The density of Al4Sb2AsP (Cm) depends on the strain along [001] under uniaxial stress. Target: 3.71 g/cm³, tolerance 0.01 g/cm³. Each run is a PBEsol calculation in VASP. We can run at -3, -1.5, 0, +1.5 and +3 % and at no other setting.

The first run is at 0 %. It gives 3.77 g/cm³. It is known that stretching a crystal usually lowers its density. The value is too high, so +3 % is the next setting. It gives 3.71 g/cm³. The result is close enough to 3.71 g/cm³. The search ends here, after two runs.